Finding the share of Ga replaced by Al that sets the volume per atom of ZnGa4CdO8 (C2/m)

For ZnGa4CdO8 (C2/m), the volume per atom should be 10.83 Å³, within 0.05 Å³. Which share of Ga replaced by Al gives this? MACE-MPA-0 calculations in MACE 0.3.16 are used to find out. The available settings are 0, 25, 50, 75 and 100 %, and no others.

First run: 75 %. Result: 10.61 Å³.

Too low, and one run gives no direction. A second run follows at 50 %. It gives 10.84 Å³.

This is within the tolerance of the target value. We stop here after two runs.

To hit 10.83 Å³ exactly, interpolation suggests a setting of about 51.1 %.